### Crystals that contain ruthenium with a given volume per atom

Among 14 crystals that contain ruthenium, one with a volume per atom of 15.4 Å³ within 0.3 Å³ is sought. MS2 calculations in VASP 6.6.1 treat one candidate at a time.

Each candidate with its known mean atomic mass:

```json
[
  {"candidate": "CdNi2Ru (Heusler)", "mean atomic mass (u)": 83},
  {"candidate": "BaSr2Ru3O9 (Cmmm)", "mean atomic mass (u)": 51},
  {"candidate": "Ru11Mo (Pmm2)", "mean atomic mass (u)": 101},
  {"candidate": "LiY2Ru (Heusler)", "mean atomic mass (u)": 71},
  {"candidate": "RuTe2 (Pa-3)", "mean atomic mass (u)": 119},
  {"candidate": "LiGa2Ru (Heusler)", "mean atomic mass (u)": 62},
  {"candidate": "RuSi (CsCl type)", "mean atomic mass (u)": 65},
  {"candidate": "Co2NiRuSi8 (C2/m)", "mean atomic mass (u)": 42},
  {"candidate": "TiNb3Al4Ru8 (R-3m)", "mean atomic mass (u)": 78},
  {"candidate": "AlRu (P2_13)", "mean atomic mass (u)": 64},
  {"candidate": "Ba2NbRuO6 (P4/mmm)", "mean atomic mass (u)": 56},
  {"candidate": "ZrPtRuSi2 (I-4m2)", "mean atomic mass (u)": 89},
  {"candidate": "LiIn2Ru (Heusler)", "mean atomic mass (u)": 84},
  {"candidate": "HfPtRuSi2 (I-4m2)", "mean atomic mass (u)": 106}
]
```

Within crystals that contain ruthenium, earlier data link a higher mean atomic mass with a larger volume per atom in most cases. This guides the choice, and the rule is not applied beyond crystals that contain ruthenium.

1. Starting with CdNi2Ru, the calculated volume per atom is 13.3 Å³.
2. Too low: the search moves to a higher mean atomic mass, choosing Ru11Mo (101 u). The result is 13.4 Å³.
3. Below target, so a higher mean atomic mass is needed. RuTe2, at 119 u, gives 21.7 Å³.
4. A straight line through the last two results puts the target at a mean atomic mass of about 105 u. HfPtRuSi2 comes nearest among those left (106 u) and gives 15.2 Å³.

This crystal is the one sought, and the search ends after four runs.